The aim was to find the strain along [100] under uniaxial stress at which the mean nearest-neighbour distance of BaSrRu2O6 (Amm2) reached 2.123 Å, within 0.001 Å. Each run was a PBEsol calculation in SIESTA. Runs were possible only at 0, +0.8, +1.6 and +2.4 %.

The first run, at 0 %, gave 2.112 Å. The last value was too low. The next setting, +0.8 %, was taken from the side indicated by the fact that stretching a crystal usually moves its atoms apart, and the run gave 2.116 Å. A straight line through the last two runs reached the target at about +2.20 %. The nearest available setting was +2.4 %, which gave 2.123 Å. That value was close enough to 2.123 Å, and the search stopped there, having taken three runs.